## Finding the strain along [0001] under uniaxial stress for a set volume per atom in AlCoCu2 (P-3m1)

The search varies the strain along [0001] under uniaxial stress until the volume per atom of AlCoCu2 (P-3m1) matches 12.366 Å³ within 0.006 Å³, using PET-OMat-S in UPET. Runs are possible at -0.75, 0, +0.75 and +1.5 % only.

The search begins at 0 %, which yields 12.399 Å³.

The current value is too high. It is known that stretching a crystal usually gives it more volume. This points the search to -0.75 %, and the run there gives 12.362 Å³.

With this result inside the tolerance, the search concludes after two runs.